Calculations with PET-OMat-S in UPET are used to find the pressure at which the density of LaInPd2 (P6_3/mmc) comes to 9.04 g/cm³, within 0.04 g/cm³. Calculations can be run only at the settings 0, 2, 4 and 8 GPa, so the answer has to be taken from among these values.

The first run, at 8 GPa, gives 9.35 g/cm³. Here the value is too high, and pressure raises the density. This points to 2 GPa as the next setting, which yields 8.84 g/cm³. The last two results, joined by a straight line, reach the target at about 4.4 GPa. A run at 4 GPa, the nearest setting, gives 9.02 g/cm³. The result lies within the tolerance, and the search stops here.